# Finding the strain along [0001] under uniaxial stress at which Cd6TeSe3S2 (P31m) reaches a target volume per atom

The aim here is to find the strain along [0001] under uniaxial stress at which the volume per atom of Cd6TeSe3S2 (P31m) equals 27.813 Å³ to within 0.020 Å³. The calculations use PBEsol as implemented in Quantum ESPRESSO. Calculations are available only at -1.2, 0, +1.2 and +2.4 %.

The first run, at 0 %, gives 27.938 Å³.

It is known that stretching a crystal usually gives it more volume. Given a result that is too high, the search continued with -1.2 %, which gave 27.817 Å³. This lies within the tolerance, and the search ends after two runs.